Which of 11 crystals that contain zirconium has a longitudinal speed of sound of 7.18 km/s, within 0.10 km/s? To answer this, the longitudinal speed of sound is computed for each candidate in turn, with HSE06 in VASP 6.6.1.

The candidates and their volumes per atom, taken from earlier calculations, are as follows.

| candidate | structure | volume per atom (Å³) |
|---|---|---|
| ZrSiS4 | I4_1/amd | 21.038 |
| ZrSiGeSnO8 | I-4m2 | 11.180 |
| ZrSiO4 | I4_1/amd | 10.887 |
| ZrIrSb | half-Heusler | 20.850 |
| ZrSiSe4 | I4_1/amd | 24.724 |
| Ba2ZrTiO6 | P4mm | 13.840 |
| BaZrO3 | cubic perovskite | 14.745 |
| MgZrAlIr | F-43m | 16.414 |
| Zr2SiGeO8 | I-4m2 | 11.301 |
| ZrHfSiGeO8 | I-4m2 | 11.182 |
| Ba2ZrTiO6 | Fm-3m | 13.593 |

In selecting candidates, use was made of the observation that crystals that contain zirconium with a larger volume per atom mostly have a lower longitudinal speed of sound, according to earlier results.

The first calculation, for ZrSiGeSnO8, yields a longitudinal speed of sound of 7.86 km/s.

This result is too high, so a crystal with a larger volume per atom is taken next: Ba2ZrTiO6 (Fm-3m), with 13.593 Å³. It gives 7.19 km/s.

As the result lies within the tolerance, the search ended with this crystal.